For 11 crystals of space group P4/mmm that contain oxygen, the question is which one has a volume per atom of 13.561 Å³, give or take 0.300 Å³. The volume per atom of each candidate is calculated in turn with PBE in VASP. The mean atomic mass is already known for every candidate and is listed below.

```
candidate,mean atomic mass (u)
Sr2TiMoO6,42
MoSeO2,52
WSeO6,45
BaSr2Ta3O9,67
Ba2ZrSnO6,58
YBi2IO4,87
MnCd3O4,57
Gd2ScAlO6,48
Ba2TaNbO6,64
La3MnAl2O9,45
TiZn2SiO6,30
```

Guided by earlier results for crystals of space group P4/mmm that contain oxygen, the search assumes that a higher mean atomic mass mostly means a larger volume per atom.

Starting with TiZn2SiO6, the calculation gives 10.069 Å³. Since the value is below the target, a candidate with a higher mean atomic mass is chosen: Gd2ScAlO6, at 48 u. Its result is 11.804 Å³. By a linear estimate from the last two results, the target corresponds to a mean atomic mass of about 66 u. Among those left, BaSr2Ta3O9 is nearest with 67 u. It gives 13.650 Å³. Here the search is complete. This is the crystal that matches 13.561 Å³.